Tuning the volume per atom of Ge5Sn3 (P3m1) by strain along [1-100] under uniaxial stress

The question addressed here is what strain along [1-100] under uniaxial stress gives Ge5Sn3 (P3m1) a volume per atom of 27.951 Å³, allowing a deviation of 0.020 Å³. It is answered by calculations with PET-OMat-S+D3(BJ) in UPET. The setting may take the values -1, 0, +1 and +2 % and no others.

The search begins at 0 %, where the result is 27.636 Å³.

So far the value is too low. It is known that stretching a crystal usually gives it more volume. The search therefore continues with +2 %, and the result is 27.941 Å³.

This agrees with the target of 27.951 Å³ within the tolerance, and the search ends after two runs.